Which biaxial strain in the (010) plane sets the volume per atom of WMoSi4 (P2) to a given value

The aim is the biaxial strain in the (010) plane at which WMoSi4 (P2) has a volume per atom of 13.121 Å³ (tolerance 0.030 Å³). Runs were done with PBEsol in VASP. There are no runs outside -1.6, -0.8, 0, +0.8 and +1.6 %, so intermediate settings cannot be checked.

A first run at 0 % yields 13.282 Å³. The value so far is too high. Since stretching a crystal usually gives it more volume, the next setting to try is -1.6 %, which gives 12.966 Å³. A straight line through the last two runs hits the target at about -0.82 %. The nearest available setting is -0.8 %, which gives 13.123 Å³. The target was 13.121 Å³, and this result is within the tolerance, which ends the search.